Setting the volume per atom to reach a chosen pressure in B (Pm-3m)

The aim is to find the volume per atom that gives B (Pm-3m) a pressure of -4.0 GPa, to within 4.0 GPa. We run calculations with RPBE in the unnamed plane-wave code to find it. The runs are limited to 6.249, 6.521, 6.7, 7.336 and 7.608 Å³.

We begin with a run at 7.608 Å³. It gives -20.4 GPa.

The value so far is too low. We know that a smaller volume means a higher pressure. So the next run used 6.7 Å³. It gave 4.0 GPa.

The results at 6.7 Å³ and 7.608 Å³ are on either side of the target. We try 7.336 Å³, which lies between them. This gives -14.7 GPa.

Between 6.7 Å³ and 7.336 Å³ there is no other setting. The target of -4.0 GPa lies between their results, but neither is within the tolerance. The closest is 6.7 Å³, with 4.0 GPa. A linear estimate gives about 6.97 Å³.